Determination of the biaxial strain in the (001) plane that yields a prescribed density in KLaRu2O6 (I-42m)

A sequence of runs with r2SCAN in VASP is carried out to identify the biaxial strain in the (001) plane at which the density of KLaRu2O6 (I-42m) equals 6.391 g/cm³ within 0.010 g/cm³. The settings considered here are restricted to -1.5, -0.75, 0, +0.75 and +1.5 %.

An initial run is made at 0 % and results in 6.515 g/cm³. It is known that stretching a crystal usually lowers its density. With the current value too high, the calculation was therefore repeated at +1.5 %, which yielded 6.391 g/cm³. The result is therefore sufficiently close to the target of 6.391 g/cm³, and no further runs were needed.